The question here is which pressure gives Al2CoNi (P2_1) a lattice parameter c of 4.730 Å, within 0.005 Å. We calculate the lattice parameter c with MEAM, using LAMMPS. The calculations are possible at 0, 3, 6 and 9 GPa and at no other setting.

We start at 3 GPa and obtain 4.690 Å.

So far the result is too low. We know that pressure usually shortens the lattice parameters. This points to 0 GPa, which yields 4.727 Å. The search stops here, with two runs in total, because this value matches 4.730 Å closely enough.